In this example, runs with PBE in Quantum ESPRESSO are made at different settings of pressure until the mean nearest-neighbour distance of Zr2HfO6 (I4/mmm) lies within 0.0009 Å of 2.1999 Å. Only the settings 0, 1.5, 3 and 6 GPa can be computed.

The search starts at 0 GPa. The result there is 2.2088 Å. The value so far is too high. Since pressure usually brings the atoms closer together, the next setting is 3 GPa, which gives 2.1999 Å. The target is reached at 3 GPa, with 2.1999 Å, after two runs in total.